Searching crystals that contain zirconium for a given density

We are looking among 12 crystals that contain zirconium for one with a density of 7.68 g/cm³, give or take 0.10 g/cm³. Each candidate is calculated separately with MACE-MPA-0+D3(BJ) in MACE 0.3.16.

We already have the mean atomic mass of each candidate, shown below.

| candidate | structure | mean atomic mass (u) |
|---|---|---|
| ZrTiPb2O6 | Pmm2 | 64.95 |
| LiZr2BiO6 | P4/mmm | 49.44 |
| Sr2ZrTiO6 | Pmm2 | 41.03 |
| ZrSi2O6 | C222 | 27.04 |
| ZrHfTi2O8 | Cmm2 | 41.12 |
| ZrSiC2 | P3m1 | 35.83 |
| BaSrZr2O6 | Imm2 | 50.34 |
| ZrSi3Ge2O12 | P1 | 28.48 |
| ZrHf3S8 | P2/m | 73.60 |
| Sr2ZrHfO6 | P4/mcc | 54.09 |
| ZrSiO4 | I4_1/amd | 30.55 |
| MgZrAl2O6 | P4/mmm | 26.55 |

The choice follows a trend seen for crystals that contain zirconium. Earlier results show that a higher mean atomic mass mostly comes with a higher density.

The first calculation, for ZrSiO4, gives a density of 4.54 g/cm³. The result falls short, so we pick ZrTiPb2O6, whose mean atomic mass is higher at 64.95 u. We get 7.69 g/cm³. This is the crystal we were after, found after two runs.